At which pressure does ZrGeO3 (I4/m) reach a volume per atom of 15.72 Å³, within 0.07 Å³? Runs with rev-vdW-DF2 in VASP answer this. The available settings are 0, 0.5, 1 and 1.5 GPa, and no others can be run.

The first calculation, at 1 GPa, returns 15.30 Å³. As pressure lowers the volume per atom, a value that is too low calls for a step toward 0 GPa. That run gives 15.95 Å³. A straight line through the last two runs reaches the target near 0.35 GPa. Nearest available setting 0.5 GPa gives 15.59 Å³. No setting meets the target. 0 GPa and 0.5 GPa are neighbours, and 15.72 Å³ lies between their results, but neither result is within tolerance. The closest is 0.5 GPa at 15.59 Å³. A straight line between the two results reaches 15.72 Å³ at about 0.32 GPa.

The table gives all runs described here, in chronological order.

| pressure (GPa) | volume per atom (Å³) |
|---|---|
| 1 | 15.30 |
| 0 | 15.95 |
| 0.5 | 15.59 |